# Which value of the pressure gives Ga2O3 (corundum) the wanted band gap

This section finds the pressure that gives Ga2O3 (corundum) a band gap of 2.84 eV, within 0.06 eV. All runs used PBE as implemented in the unnamed code. Only 0, 4.5, 9 and 30 GPa are available as settings for the runs.

Starting at 0 GPa, we obtain 2.41 eV. The first run, at one end of the range of settings, gave a value below the target. All remaining settings lay on one side of it. We therefore ran 4.5 GPa next, which gave 2.63 eV.

A straight line through the last two runs points to about 8.8 GPa. The run at 9 GPa, the nearest setting, gives 2.83 eV. This lies within the tolerance, which ends the search after three runs.